This search looks among 11 crystals that contain aluminium for one whose band gap equals 2.695 eV, within 0.100 eV. Candidates are calculated one after the other with PBE in SIESTA 5.4.2. For each candidate, the mean nearest-neighbour distance is already known from previous calculations and is listed below.

```
candidate           mean nearest-neighbour distance (Å)
AlAgPt2Mo12 (P2/m)                                 2.55
LiAlW2O8 (P2)                                      1.88
Al3GaIn2As6 (P3m1)                                 2.52
GaAlN2 (Pmn2_1)                                    1.92
AlTlAsP (P3m1)                                     2.53
YAlN2 (P4/mmm)                                     2.30
ScAl2InN4 (I-4m2)                                  2.06
AlIn6As5N2 (Cm)                                    2.39
AlSb2AsP2 (I-4m2)                                  2.57
Y2AlGaO6 (P-6m2)                                   1.99
Al2SbP (P-4m2)                                     2.51
```

For crystals that contain aluminium, earlier results indicate that the band gap is mostly smaller where the mean nearest-neighbour distance is larger. The search uses this to decide which candidate to try.

The search begins with YAlN2, which gives 0.260 eV. Since the value is too low, a candidate with a smaller mean nearest-neighbour distance is chosen next. This is GaAlN2, whose mean nearest-neighbour distance is 1.92 Å, and its result is 2.768 eV. That meets the target of 2.695 eV within the tolerance, and the search stops after two runs.